**Screening of crystals that contain tungsten for a specified volume per atom**

Among 12 crystals that contain tungsten, the crystal with a volume per atom of 21.301 Å³, within 0.100 Å³, was searched for by calculating candidates individually with r2SCAN+D3(BJ) in GPAW.

The following table gives the known mean atomic mass of each candidate.

| candidate | structure | mean atomic mass (u) |
|---|---|---|
| NbW2MoS8 | P3m1 | 67.8 |
| W2TeSe2S | P3m1 | 114.2 |
| HfWSe2S2 | P3m1 | 97.4 |
| TaWS4 | P-3m1 | 82.2 |
| WO3 | Cmcm | 58.0 |
| ReWMo2S8 | Cm | 68.2 |
| W2Se3S | Pmn2_1 | 106.1 |
| WTeS | R3m | 114.5 |
| WS2 | R3m | 82.7 |
| WSe2 | P6_3/mmc | 113.9 |
| PtWTe4 | P2_1/m | 148.2 |
| NbW3Se8 | Pmm2 | 106.3 |

In previous work on crystals that contain tungsten, crystals with a higher mean atomic mass were found for the most part to have a larger volume per atom. This observation informed the order in which candidates were examined.

W2TeSe2S was calculated first, with a volume per atom of 20.829 Å³.

Since the value was too low, WTeS was calculated next, its mean atomic mass of 114.5 u being higher. The result was 21.281 Å³.

As the value lies within the tolerance, this is the crystal sought, found after two runs.